The question is which pressure brings the lattice parameter c of WMo3N4 (P6_3mc) to 5.6379 Å, within 0.0010 Å. Runs with PBEsol in the unnamed plane-wave code are used to find it. Runs could be carried out at 0, 2.5, 5 and 7.5 GPa and at no other setting.

At 0 GPa, the result is 5.6546 Å.

The last result was too high. The correction follows from the fact that pressure usually shortens the lattice parameters. The next run was made at 5 GPa. This gave 5.6386 Å. With this result, the target of 5.6379 Å is met within the tolerance. The search is complete.